It was to be determined at which share of Nb replaced by W the volume per atom of TaNbC2 (P-6m2) comes to 11.30 Å³ within 0.03 Å³. Calculations were performed with GPAW at the r2SCAN level. Runs are available at 0, 33.3, 66.7 and 100 % only.

A first calculation was made at 0 %, yielding 11.53 Å³.

A value above the target was obtained in the first run, which used a setting at one end of the range. The search is therefore continued on the one remaining side, with 66.7 %. The result is 11.11 Å³.

A linear estimate from the two most recent runs gives about 37 %. Since 33.3 % is the nearest available setting, it was used. The result was 11.32 Å³.

The tolerance is met, and the search is concluded with three runs in total.